Target: a minimum direct gap of 1.435 eV for GaAlP2 (P3m1), within 0.010 eV. Variable: strain along [0001] under uniaxial stress. Method: LDA in PySCF. The geometries come from an earlier relaxation with PBEsol. The set of possible settings is fixed. It consists of -2, -1, 0, +1 and +2 %.

The first run is at 0 %. It gives 1.457 eV. Too high. A single run cannot tell which way to go. The next run is at -2 %: 1.345 eV. The results at -2 % and 0 % bracket the target. So -1 % is next. Result: 1.408 eV. The target of 1.435 eV sits between two neighbouring settings, -1 % and 0 %. Neither result is within the tolerance. The best available choice is 0 %, which gives 1.457 eV. A linear estimate places the target at about -0.4 %.

The table lists all runs described above, in the order they were made.

```
strain (%)  minimum direct gap (eV)
0                             1.457
-2                            1.345
-1                            1.408
```